The task is to find which of 9 crystals that contain arsenic has an effective electron mass of 0.331 mₑ, to within 0.020 mₑ. We work through the candidates one by one. The calculations use PBE in Quantum ESPRESSO 7.5. We already have the band gap for each candidate from earlier calculations. Here they are.

```
candidate     structure  band gap (eV)
Au2AsPO8             C2           1.71
Ca6Sb2AsN         Fm-3m           0.63
SiAs2O7          P6_3/m           2.86
Al4AsP3             R3m           1.35
Al4GaAs5            R3m           1.12
LiZnAs     half-Heusler           0.54
Ga3As2P           I-4m2           0.59
Al6GaAs7            R3m           1.19
AlAs        zinc blende           1.50
```

I used a trend from earlier results for crystals that contain arsenic. In these, a larger band gap mostly comes with a larger effective electron mass.

The search begins with Ga3As2P. Its effective electron mass is 0.038 mₑ.

The value is too low, so the next crystal needs a larger band gap. We try Ca6Sb2AsN (0.63 eV) and get 0.242 mₑ.

Since the result is too low, we look for a larger band gap. Al4GaAs5 has 1.12 eV. Its result is 0.085 mₑ.

For Al4GaAs5, the result went the wrong way. The rule of thumb does not hold here. The band gap alone does not decide the result. The search goes on. Since the result is too low, we look for a larger band gap. Al4AsP3 has 1.35 eV. Its result is 0.333 mₑ.

This is within the tolerance of the target. So this is the crystal we were looking for.